Searching crystals of space group R3m for a given maximum zone-centre phonon frequency without LO shift

Here is the search for a maximum zone-centre phonon frequency without LO shift of 260 cm⁻¹, within 20 cm⁻¹, among 10 crystals of space group R3m. Each candidate was calculated in turn with PBE+D3(BJ) in VASP.

The mean atomic mass was already known for every candidate, as listed below.

| candidate | mean atomic mass (u) |
|---|---|
| InSbS3 | 67 |
| GaS | 51 |
| As2Te2S | 87 |
| AgBiAsI | 130 |
| LiInNCl | 43 |
| NbSbN2Cl2 | 52 |
| LiGaNCl | 32 |
| InTe | 121 |
| Sc2Te2Se | 85 |
| LiAlNCl | 21 |

For crystals of space group R3m, previous results suggest that the mean atomic mass and the maximum zone-centre phonon frequency without LO shift mostly move in opposite directions. Candidates with a higher mean atomic mass should therefore have a lower maximum zone-centre phonon frequency without LO shift, and I chose on that basis.

First up was InSbS3, with a result of 289 cm⁻¹.

The value was above the target. Going to a higher mean atomic mass meant Sc2Te2Se, at 85 u, which gave 263 cm⁻¹.

This one fits, and the search ended after two runs.